Finding the pressure that gives TiTaNbRu3 (Pmm2) a target mean nearest-neighbour distance

I look for the pressure at which the mean nearest-neighbour distance of TiTaNbRu3 (Pmm2) comes to 2.6548 Å, within 0.0010 Å, using r2SCAN in the unnamed plane-wave code. The available settings are 0, 2, 4 and 8 GPa, and I have no runs between them.

The first run, at 0 GPa, gives 2.6679 Å. Because pressure usually brings the atoms closer together and the current value is too high, the next setting to try is 4 GPa. It gives 2.6551 Å. It meets the target of 2.6548 Å within the tolerance, so I made no further runs.